Which share of Ge replaced by C gives SiGe (zinc blende) a volume per atom of 12.7 Å³? A deviation of up to 0.5 Å³ is accepted. The volume per atom is calculated with PBEsol in VASP 6.6.1. Only 0, 25, 50, 75 and 100 % are open to calculation.

We start at 25 % and get 17.9 Å³. The value is too high. One run cannot tell the direction. We try 0 % next and get 21.3 Å³. The last step went the wrong way. So we try 50 %, on the other side, and get 14.9 Å³. A straight line through the last two results points to 67 %. The nearest setting we can use is 75 %. It gives 12.6 Å³. Close enough to the target of 12.7 Å³. The search ends after four runs.

The runs, in the order they were carried out, are collected here.

| share replaced (%) | volume per atom (Å³) |
|---|---|
| 25 | 17.9 |
| 0 | 21.3 |
| 50 | 14.9 |
| 75 | 12.6 |